At what biaxial strain in the (100) plane does the mean nearest-neighbour distance of TiTaSi4 (P2_1/m) reach 2.4972 Å, within 0.0010 Å? We answer this with PBEsol calculations in VASP 6.6.1. We can carry out calculations at -0.5, 0, +0.5 and +1 %, and at no other settings.

At +0.5 % the result is 2.5065 Å. Stretching a crystal usually moves its atoms apart, as is well established. With the value too high, the search moves to -0.5 % and obtains 2.4884 Å. From the last two runs, a linear estimate gives roughly -0.01 %. The run at 0 %, the closest available, yields 2.4975 Å. Close enough to 2.4972 Å, so the search is complete.